**Setting the bulk modulus of Nb (bcc) by varying the pressure**

We determine the pressure at which Nb (bcc) has a bulk modulus of 167.7 GPa. The tolerance is 1.0 GPa. Calculations use PET-OMAD-S as implemented in UPET 0.3.1. Calculations are available only at 0, 2, 4, 6 and 8 GPa.

We begin with 0 GPa, which gives 147.4 GPa.

A value that is too low results from the first, extreme setting. Only the settings on one side stay in play. 2 GPa follows and gives 154.1 GPa.

A straight line through the last two runs reaches the target near 6.1 GPa. The nearest available setting is 6 GPa. It gives 168.4 GPa.

This is within the tolerance, so no further run is needed.